The aim here is to find the pressure at which the mean nearest-neighbour distance of MgGaAgPt (F-43m) reaches 2.780 Å, within 0.003 Å. The calculations use optB88-vdW in CP2K 2026.2. Calculations were possible only at 0, 2, 4 and 8 GPa.

Our first run is at 0 GPa, and it comes out at 2.797 Å. The value so far is too high. Since pressure usually brings the atoms closer together, the next setting should lie on the side that corrects this, so we try 4 GPa, which gives 2.765 Å. Drawing a straight line through the last two results, we expect the target at about 2.1 GPa. The nearest setting we can use is 2 GPa. It gives 2.781 Å. That is close enough to the target of 2.780 Å, and the search stops after three runs.

All of the runs described above are gathered in the table that follows, in the order they were made.

```
pressure (GPa)  mean nearest-neighbour distance (Å)
0                                             2.797
4                                             2.765
2                                             2.781
```